### What biaxial strain in the (100) plane brings ScAlN2 (P4/mmm) to the wanted mean nearest-neighbour distance

Problem: find the biaxial strain in the (100) plane for which the mean nearest-neighbour distance of ScAlN2 (P4/mmm) is 2.150 Å, within 0.001 Å. Method: calculations with PBEsol, carried out in the unnamed plane-wave code. The available settings are -0.8, 0, +0.8 and +1.6 %, and no other values can be run.

The first run, at +1.6 %, gives 2.156 Å.

It is known that stretching a crystal usually moves its atoms apart. Since the value so far is too high, this points the search toward +0.8 %, and that setting gives 2.150 Å.

This meets the target of 2.150 Å within the tolerance, and the search ends.